This section searches 11 crystals of space group C2 for a crystal with a band gap of 1.1 eV, allowing a deviation of 0.1 eV. Calculations with PBE in VASP 6.6.1 are carried out for one candidate after another.

From earlier calculations, the mean nearest-neighbour distance is known for every candidate. The values are shown below.

<table>
<tr><th>candidate</th><th>mean nearest-neighbour distance (Å)</th></tr>
<tr><td>Cu4SiCO6</td><td>1.6088</td></tr>
<tr><td>LaScSi2O7</td><td>1.7490</td></tr>
<tr><td>ZrHfSi2Ge2</td><td>2.6938</td></tr>
<tr><td>Si2GeSn3N8</td><td>1.8228</td></tr>
<tr><td>Al2GaIn3As4P2</td><td>2.4985</td></tr>
<tr><td>Li4ZrHfO6</td><td>2.0732</td></tr>
<tr><td>Al2B3Sb5</td><td>2.3859</td></tr>
<tr><td>TiSi2O6</td><td>1.6534</td></tr>
<tr><td>Ag6TeSI2</td><td>2.6879</td></tr>
<tr><td>Ti3GeO8</td><td>1.7890</td></tr>
<tr><td>HgCdSe2</td><td>2.5992</td></tr>
</table>

For crystals of space group C2, earlier results show a general trend: where the mean nearest-neighbour distance is larger, the band gap is mostly smaller. This trend guides the choice.

For the first candidate, Li4ZrHfO6, the calculated band gap is 4.1 eV. Because the last result is too high, the search moves to a crystal with a larger mean nearest-neighbour distance, namely ZrHfSi2Ge2 (2.6938 Å). The result is 0.0 eV. Drawing a straight line through the two most recent results points to a mean nearest-neighbour distance near 2.5273 Å. Among the crystals left, Al2GaIn3As4P2, at 2.4985 Å, is nearest, and its result is 0.5 eV. A linear estimate from the last two results suggests a mean nearest-neighbour distance of roughly 2.2641 Å. The closest remaining candidate is Al2B3Sb5 (2.3859 Å), which yields 0.7 eV. The search ended without a match. Judging from the results so far and the rule that guided the search, the sought crystal should have a mean nearest-neighbour distance between 2.0732 Å and 2.3859 Å, but none of the untried candidates falls in that range. The closest result, 0.7 eV, belonged to Al2B3Sb5.